Among 14 crystals of space group R3m, we searched for one with a formation energy of -2.5677 eV/atom, within 0.1000 eV/atom, calculating one candidate at a time with MACE at the MACE-MPA-0+D3(BJ) level.

Table entries below give the mean nearest-neighbour distance of each candidate as known from earlier calculations.

| candidate | mean nearest-neighbour distance (Å) |
|---|---|
| Zn3AlInO6 | 1.99 |
| MgAlInO4 | 1.95 |
| In5SbAs2P2 | 2.61 |
| RbLiTaNbO6 | 2.03 |
| AgBiPI | 2.81 |
| ScAlCdO4 | 2.04 |
| MgZn2CdO4 | 2.00 |
| In2AsP | 2.58 |
| In4CdAs4Se | 2.64 |
| AgBiSbI | 2.95 |
| Al7Sb3As4 | 2.50 |
| GaInSeS | 2.51 |
| AgBiAsI | 2.89 |
| Al3InSb3As | 2.57 |

In earlier results for crystals of space group R3m, crystals with a larger mean nearest-neighbour distance mostly had a higher formation energy as well, which guides the selection here. We began with RbLiTaNbO6, whose formation energy comes out as -2.6691 eV/atom. Since the result falls short of the target, we moved to a larger mean nearest-neighbour distance and calculated Al7Sb3As4 (2.50 Å), obtaining -0.2462 eV/atom. On a linear estimate from the two most recent results, the target corresponds to a mean nearest-neighbour distance near 2.05 Å. The closest remaining candidate is ScAlCdO4, at 2.04 Å. Its result is -2.5233 eV/atom. As this value agrees with -2.5677 eV/atom within the tolerance, this is the crystal sought, and the search ends here.